Dependence of the density of Al2Ru (Fddd) on the biaxial strain in the (001) plane

The question here is which biaxial strain in the (001) plane gives Al2Ru (Fddd) a density of 6.433 g/cm³, within 0.010 g/cm³. It is answered by a series of r2SCAN calculations in the unnamed plane-wave code. Calculations are available only at the settings -3, -2, -1 and 0 %.

At 0 %, the first calculation yields 6.244 g/cm³.

At this stage the value was too low. It is known that stretching a crystal usually lowers its density. The search therefore turned to −1 %, and the result was 6.340 g/cm³.

A straight line fitted to the previous two runs crosses the target at about −2.0 %. The next calculation uses the closest available setting, −2 %, and yields 6.438 g/cm³.

This is close enough to the target of 6.433 g/cm³, and the search stops.